The search covered 10 crystals of four elements, and the aim was a maximum zone-centre phonon frequency without LO shift of 273.7 cm⁻¹, within 10.0 cm⁻¹. The maximum zone-centre phonon frequency without LO shift was obtained for each candidate in turn with PET-OMat-S in UPET 0.3.1.

The table below lists the bulk modulus of the candidates, taken from earlier calculations.

| candidate | structure | bulk modulus (GPa) |
|---|---|---|
| K3VBi2O9 | P4/mmm | 73 |
| ZrTiSiN | R3m | 154 |
| Na4SrSe2I2 | P4/mmm | 17 |
| HfTi3Si4Ge4 | C2 | 121 |
| CuGeAsSe | R3m | 60 |
| MnCd4Te4Se | R3m | 37 |
| Li2AlGaTe4 | Pc | 27 |
| YFe2ReSi2 | Cmmm | 150 |
| GaCo2NiN | P4/mmm | 196 |
| Zr4Nb2C3N3 | P3m1 | 245 |

Earlier results for crystals of four elements had shown that those with a higher bulk modulus mostly had a higher maximum zone-centre phonon frequency without LO shift, and this guided the choice. The first crystal calculated was ZrTiSiN. Its maximum zone-centre phonon frequency without LO shift came out at 524.2 cm⁻¹. The result exceeded the target, and a candidate with a lower bulk modulus was chosen, MnCd4Te4Se at 37 GPa. This gave 190.1 cm⁻¹. A straight line through the last two results put the target at a bulk modulus of about 66 GPa. Of the candidates left, CuGeAsSe came nearest, at 60 GPa, and it gave 268.9 cm⁻¹. With this, the crystal in question had been found, and the search concluded.